**Finding the biaxial strain in the (0001) plane at which FePd (R-3m) reaches a target density**

Target: a density of 10.21 g/cm³ ± 0.02 g/cm³ for FePd (R-3m). Runs with PBEsol in GPAW vary the biaxial strain in the (0001) plane until the target is met. Runs are possible only at -3, -2, -1 and 0 %.

At 0 %, the first result is 10.09 g/cm³. The value so far is too low. Since stretching a crystal usually lowers its density, the next run uses −1 %. It gives 10.22 g/cm³. The value falls within the tolerance. No further run is needed. By interpolation between the runs, exactly 10.21 g/cm³ would lie near −0.92 %.